The aim is to find, among 11 crystals that contain silicon, one with a band gap of 1.34 eV within 0.05 eV. Candidates are calculated one after the other with LDA in ABINIT.

The following table gives each candidate with its mean nearest-neighbour distance, taken from earlier calculations.

```
candidate	structure	mean nearest-neighbour distance (Å)
Si7Ge	P-4m2	2.34
Ba2AlGaSi2H2	Cm	2.11
Si7Sn	P-4m2	2.37
Pd2Si	antifluorite	2.43
SiS2	CdI2 type	2.29
CoNiSiSn	P4mm	2.33
ZrNi2Si2	I4/mmm	2.35
VSi2	P6_422	2.45
CrSi2	P6_422	2.43
SiC	zinc blende	1.87
Ru3OsSi4	Im-3m	2.51
```

Among crystals that contain silicon, a larger mean nearest-neighbour distance has mostly gone with a smaller band gap in earlier results, and the search uses this as a guide. The first candidate is Si7Ge, with a band gap of 0.39 eV. Below the target, the search moves to a smaller mean nearest-neighbour distance and takes SiC (1.87 Å). This gives 1.31 eV. The crystal matches the target value 1.34 eV within the tolerance, which ends the search.